At what biaxial strain in the (001) plane does the maximum atomic spin moment of La2Mn3Ir3Ge4 (P2/m) come to 3.01 μB, within 0.01 μB? I answered this with PBE calculations in CP2K 2026.2. The crystal structures had already been relaxed with PBEsol before these calculations were done. It should be said that runs could only be carried out at -1.5, -0.75, 0, +0.75 and +1.5 %, and no intermediate settings were considered.

I started at −0.75 %, which gives 2.96 μB.

This is too low, and one run does not show which way to go, so a second run was made at +0.75 %. It gives 3.06 μB.

A straight line through the last two runs reaches the target at about 0.00 %. The nearest available setting is 0 %, which gives 3.01 μB.

This is close enough to 3.01 μB to meet the tolerance, and so the search ended.